For 9 crystals that contain tellurium, PBE+D3 calculations in CP2K determine the band gap one crystal at a time until one matches 0.88 eV within 0.05 eV. A prior relaxation with r2SCAN provides the crystal structures for these calculations. Below, we list the mean atomic mass that is already known for each candidate.

| candidate | structure | mean atomic mass (u) |
|---|---|---|
| K2TeOF4 | Cmcm | 37.2 |
| Cd2Hg2Te3Se | R3m | 136.0 |
| Mg2ZnCd2HgTe6 | C2 | 108.8 |
| Zn4Te3Se | I-42m | 90.4 |
| ZnHgTeSe | R3m | 118.1 |
| Sr2CuTeO6 | I4/m | 46.2 |
| Hg4Te3Se | I-42m | 158.0 |
| Mg2ZnCd2HgTe6 | P1 | 108.8 |
| Cd4Te3Se | I-42m | 113.9 |

This trend holds for crystals that contain tellurium in earlier results: as the mean atomic mass gets higher, the band gap mostly gets smaller. It guides which candidate comes next.

1. Zn4Te3Se comes first and gives a band gap of 1.13 eV.
2. That is too high, so the next candidate has a higher mean atomic mass: Mg2ZnCd2HgTe6 (P1), at 108.8 u. It gives 0.90 eV.

The result falls within the tolerance of the target, so this crystal is the one sought, found after two runs.